Searching crystals of space group R-3m that contain tellurium for a target elastic constant C13

Which of these 10 crystals of space group R-3m that contain tellurium has an elastic constant C13 of 27 GPa, within 1 GPa? We calculate the elastic constant C13 one candidate at a time with PBEsol in VASP. We already have the mean nearest-neighbour distance for all candidates from earlier work, as follows.

```
candidate  mean nearest-neighbour distance (Å)
Ga2TeS                                   2.707
InBiTe2                                  3.170
KLuTe2                                   3.130
Ge3SnTe4                                 2.981
SrMgTe2                                  3.070
Bi4Te3                                   3.095
KLaTe2                                   3.284
NaSbTe2                                  3.100
Sc2GeTe                                  2.768
Sn2TeS                                   2.954
```

For crystals of space group R-3m that contain tellurium, past results suggest that a lower elastic constant C13 usually comes with a larger mean nearest-neighbour distance. We pick candidates with that in mind.

We began with Bi4Te3, whose elastic constant C13 comes out at 30 GPa. To bring the value down to the target, we chose a crystal with a larger mean nearest-neighbour distance, namely KLuTe2 at 3.130 Å. The result is 19 GPa. A straight line through the last two results puts the target at a mean nearest-neighbour distance of about 3.105 Å. Of the candidates left, NaSbTe2 comes closest, with 3.100 Å, and it gives 20 GPa. After three runs, we have not found the crystal we were looking for. The results and the search rule point to a mean nearest-neighbour distance between 3.095 Å and 3.100 Å, aiming at 27 GPa, yet no candidate left to try has a value there. Of everything computed, Bi4Te3 came closest with 30 GPa.